Calculations with PBEsol in GPAW seek the pressure at which the minimum direct gap of BeSe (zinc blende) equals 4.699 eV, within 0.060 eV. Calculations are available only at 0, 5, 10 and 20 GPa.

The first run, at 0 GPa, gives 4.241 eV. A result that is too low at an extreme setting leaves settings on one side only. The search therefore continued with 10 GPa. This run gave 5.059 eV. By a linear estimate, the target lies at about 5.6 GPa. The run is made at 5 GPa, the nearest possible setting. It yields 4.679 eV. The result lies within the tolerance. No further runs were needed.